## Controlling the density of Zn4CdS5 (R3m) through the biaxial strain in the (0001) plane

A search was made for the biaxial strain in the (0001) plane at which the density of Zn4CdS5 (R3m) equals 4.342 g/cm³ to within 0.010 g/cm³, using PBEsol as implemented in VASP 6.6.1. Only the settings -2.4, -1.2, 0, +1.2 and +2.4 % can be examined, as the runs are restricted to these values.

A first run at 0 % produces 4.377 g/cm³.

It is known that stretching a crystal usually lowers its density. As the result so far was too high, the search continued with +1.2 %, yielding 4.308 g/cm³. Between 0 % and +1.2 %, two adjacent settings among those available, the result passes through the target of 4.342 g/cm³ without either one falling within the tolerance. Of these, +1.2 % is closer, at 4.308 g/cm³, and linear interpolation suggests the target would be met at about +0.6 %.